A maximum zone-centre phonon frequency without LO shift of 316.86 cm⁻¹, within 20.00 cm⁻¹, is the target for a search among 12 crystals that contain silicon. The calculations use MACE-MPA-0+D3(BJ) in MACE 0.3.16, one candidate after another.

The following table lists the mean nearest-neighbour distance for every candidate, taken from earlier calculations.

| candidate | mean nearest-neighbour distance (Å) |
|---|---|
| HfSiGe2O8 (Cmmm) | 1.8655 |
| LuInSi2O7 (C2) | 1.7331 |
| LuNbSi2O8 (I-4m2) | 1.7208 |
| ScSiSe3 (R-3) | 2.3655 |
| Zr3Si3N8 (R3) | 1.8070 |
| Si3SnO8 (P3m1) | 1.6338 |
| SnSiO4 (P-3m1) | 1.7412 |
| MgSc2SiO6 (P-6m2) | 1.8758 |
| ZrHfTiSiSe8 (I-4) | 2.4580 |
| ZnGa6SiN8 (Pm) | 1.8874 |
| MgSiO3 (R32) | 1.8424 |
| SiGe2SnO8 (Cmmm) | 1.8659 |

Earlier results for crystals that contain silicon show that those with a larger mean nearest-neighbour distance mostly have a lower maximum zone-centre phonon frequency without LO shift. This guides the choice among the candidates.

The calculation for HfSiGe2O8 comes first and yields 873.89 cm⁻¹.

This is too high, so the next candidate has a larger mean nearest-neighbour distance: ZrHfTiSiSe8, at 2.4580 Å. It gives 317.64 cm⁻¹.

This is the crystal that was looked for, and the search stops here.